# Matching a required density of Sc2O3 (R-3c) through the share of Sc replaced by Ga

For Sc2O3 (R-3c), the share of Sc replaced by Ga was varied to bring the density to 6.41 g/cm³, within 0.10 g/cm³. Each run was a PBEsol calculation in Quantum ESPRESSO. Calculations could be done only for the settings 0, 25, 50, 75 and 100 %, and no values between or beyond these were available.

The first setting tried was 0 %, and the result was 3.98 g/cm³. The value from the first run was too low, and that run had been made at one end of the range of settings. This left only settings on one side, and of these 25 % was run next, giving 4.52 g/cm³. Moving in the same direction, the next run was made at 75 %, further on than before. It gave 5.72 g/cm³. The change went the right way but fell short of the target, so I went further, to 100 %. It gave 6.40 g/cm³. This met the target of 6.41 g/cm³ within the tolerance, so the search was complete.